For Cd3Te2Se (Imm2), we look for the biaxial strain in the (001) plane that gives a mean nearest-neighbour distance of 2.7213 Å (within 0.0007 Å). Calculations with PET-OMat-S+D3(BJ) in UPET will tell us. We can only run the calculation at a fixed set of settings. These are 0, +0.75, +1.5 and +2.25 %.

We begin with a run at 0 %. It returns 2.7120 Å. Physics tells us that stretching a crystal usually moves its atoms apart. The value is too low, so we step to +1.5 %. The result is 2.7193 Å. Fit a straight line to the last two points. The target falls at roughly +1.91 %. So we run at +2.25 %, the nearest setting. We get 2.7229 Å. No setting reaches the target. The target of 2.7213 Å lies between the results for +1.5 % and +2.25 %, which are neighbours, but neither is within the tolerance. The closest is +2.25 %, with 2.7229 Å. A straight line between the two results reaches the target at about +1.92 %.